We now ask which of 9 crystals of space group Pm has a formation energy of -0.8362 eV/atom, within 0.0200 eV/atom. The formation energy is calculated with r2SCAN+D3(BJ) in GPAW, one candidate at a time.

Below, the candidates are listed with their mean atomic mass, which we know beforehand.

| candidate | mean atomic mass (u) |
|---|---|
| HfWSe2S2 | 97 |
| W2Mo2TeSe7 | 103 |
| WAsBr | 113 |
| Mo2Sn2Te5S3 | 97 |
| Ga8Se7S | 71 |
| In8Se7S | 94 |
| W2Mo2Te3Se4S | 108 |
| TaSnSeS3 | 79 |
| Al8Se7S | 50 |

In earlier results for crystals of space group Pm, crystals whose mean atomic mass is higher mostly have a formation energy that is higher. This gives us a reasonable order in which to try the candidates.

Our starting candidate is WAsBr. Its formation energy turns out to be -0.0350 eV/atom. We are above the target, and a crystal with a lower mean atomic mass comes next: Al8Se7S, at 50 u. Its result is -0.8427 eV/atom. This is close enough to the target, so we have found the crystal in question.